**Locating a target volume per atom for LiAlSn2O6 (R3) by scanning the biaxial strain in the (0001) plane**

We determine the biaxial strain in the (0001) plane at which the volume per atom of LiAlSn2O6 (R3) reaches 10.77 Å³ within 0.03 Å³, using PBEsol calculations in VASP 6.6.1. Runs are available at -1.2, 0, +1.2 and +2.4 % and at no intermediate values.

We start at +2.4 % and obtain 10.96 Å³.

Because stretching a crystal usually gives it more volume, a result that is too high points to +1.2 % as the next setting. This run gives 10.78 Å³. This value is within the tolerance, and the search stops here after two runs.